We look for the thickness of a film with (110) faces at which TiRu (CsCl type) has a density of states near the Fermi level of 0.758 states/eV per atom, within 0.010 states/eV per atom. All runs use PBEsol in GPAW 26.7.0. At present, runs can be done only at 4.3, 8.6, 12.9 and 17.2 Å.

The first run, at 12.9 Å, gives 0.624 states/eV per atom.

This is too low, and one run does not show which way to go, so a second run follows at 4.3 Å. It gives 0.752 states/eV per atom. The result meets the target of 0.758 states/eV per atom within tolerance, and the search is complete.